In this part we want to find which of 12 crystals of space group I4/mmm has a formation energy of −0.83 eV/atom, within 0.09 eV/atom. The formation energy is calculated for one candidate at a time with BEEF-vdW in VASP.

From earlier calculations we already know the mean nearest-neighbour distance for every candidate. These values are shown here:

| candidate | mean nearest-neighbour distance (Å) |
|---|---|
| Sb2SeO2 | 2.472 |
| AlO | 1.941 |
| RuMo2 | 2.687 |
| Hf2TiC3 | 2.228 |
| Sr2PbO4 | 2.227 |
| Ti3Cu4 | 2.613 |
| Nb2Ru | 2.777 |
| P2SeO2 | 2.220 |
| As2SeO2 | 2.328 |
| Al2O3 | 1.780 |
| Bi2SeO2 | 2.553 |
| HfV3N4 | 2.098 |

Previous results for crystals of space group I4/mmm suggest that the mean nearest-neighbour distance and the formation energy tend to rise together: a larger mean nearest-neighbour distance mostly means a higher formation energy. We let this guide our choice.

We started with As2SeO2, which gives −0.46 eV/atom. The result is too high. Sr2PbO4, with a mean nearest-neighbour distance of 2.227 Å, is a candidate with a smaller mean nearest-neighbour distance, and it gives −2.06 eV/atom. A linear estimate based on the last two results gives a mean nearest-neighbour distance of about 2.305 Å. Of the remaining crystals, Hf2TiC3 is closest at 2.228 Å, and its result is −0.92 eV/atom. This matches −0.83 eV/atom within the tolerance, so the search is over.